The question was which of 11 films with (010) faces had an electron affinity of 4.27 eV, within 0.09 eV. The electron affinity was calculated for one candidate at a time with r2SCAN+rVV10 in VASP. The crystal structures had been relaxed with PBEsol before these calculations were made. Values of the band gap for all candidates came from earlier calculations and are shown below.

```json
[
  {"candidate": "V2SeO4(010)", "crystal structure": "–", "film": "12 Å, Se at the surface", "band gap (eV)": 0.939},
  {"candidate": "Ga5Sb4As(010)", "crystal structure": "Cm", "film": "8.5 Å", "band gap (eV)": 0.841},
  {"candidate": "ZrHfO4(010)", "crystal structure": "P2_1/m", "film": "7.1 Å", "band gap (eV)": 4.007},
  {"candidate": "BaSrSn2S4(010)", "crystal structure": "–", "film": "12 Å, Sr at the surface", "band gap (eV)": 2.046},
  {"candidate": "Ge3TeSeS(010)", "crystal structure": "Cm", "film": "7.9 Å", "band gap (eV)": 0.898},
  {"candidate": "Sc2S3(010)", "crystal structure": "C2/m", "film": "21.9 Å", "band gap (eV)": 1.371},
  {"candidate": "BaSnS2(010)", "crystal structure": "–", "film": "12 Å, Ba at the surface", "band gap (eV)": 2.107},
  {"candidate": "GaAgSeS(010)", "crystal structure": "Cc", "film": "8.2 Å", "band gap (eV)": 1.835},
  {"candidate": "AlGaInN3(010)", "crystal structure": "Cm", "film": "14.7 Å", "band gap (eV)": 1.597},
  {"candidate": "Al3InBi3As(010)", "crystal structure": "Cm", "film": "4.4 Å", "band gap (eV)": 1.457},
  {"candidate": "CsI3(010)", "crystal structure": "Pnma", "film": "10.2 Å", "band gap (eV)": 2.041}
]
```

For films with (010) faces, a larger band gap had mostly coincided with a smaller electron affinity in earlier results, so candidates were selected with this in mind.

The first candidate was AlGaInN3(010), whose electron affinity came out as 3.83 eV. To bring the value up, the search moved to a smaller band gap: Sc2S3(010), with 1.371 eV, gave 4.30 eV. It was thus the crystal the search had aimed at, and no further candidates were examined.